Which of 16 crystals that contain molybdenum has a shear modulus of 98.20 GPa, within 5.00 GPa? I calculate the shear modulus with PET-OMat-S in UPET, one candidate at a time.

The table below lists the volume per atom of each candidate, taken from earlier calculations.

| candidate | structure | volume per atom (Å³) |
|---|---|---|
| Co3Mo | Cu3Au type | 11.483 |
| TaMoN2 | P-3m1 | 10.463 |
| Ga2MoB2 | Imm2 | 12.647 |
| CrMoAs4 | P2/m | 18.347 |
| CrMoN2 | P-3m1 | 9.252 |
| VMo2N3 | Pmn2_1 | 9.667 |
| FeCoPtMo | P4/mmm | 13.458 |
| TiFe2Mo | P4/mmm | 12.879 |
| W3MoO12 | R-3 | 14.232 |
| CoMoSi | half-Heusler | 14.215 |
| TiCo8Mo3 | P3m1 | 12.066 |
| Ni5RhMo2 | Amm2 | 12.285 |
| Ta3Mo3Si2C4 | P3m1 | 12.447 |
| NbRu4MoC6 | P-6m2 | 10.159 |
| TiCo3Rh3Mo | P4mm | 12.931 |
| Mo3Si3C5 | Cm | 10.489 |

Earlier results for crystals that contain molybdenum show that those with a larger volume per atom mostly have a lower shear modulus. I use this to choose the next candidate. I begin the search with CoMoSi and obtain 66.28 GPa. This is too low, so I take a crystal with a smaller volume per atom next: Ga2MoB2, whose volume per atom is 12.647 Å³. It gives 48.04 GPa. The rule of thumb fails for Ga2MoB2, whose result moved away from the target. Clearly volume per atom does not decide everything. I continue. I need a higher value, so I go to a crystal with a smaller volume per atom. For TaMoN2, with 10.463 Å³, I get 205.13 GPa. The last two results, joined by a straight line, point to a volume per atom of about 11.950 Å³. I pick TiCo8Mo3, the nearest remaining candidate with 12.066 Å³, which gives 98.65 GPa. This is the crystal I was looking for, so the search ends after four runs.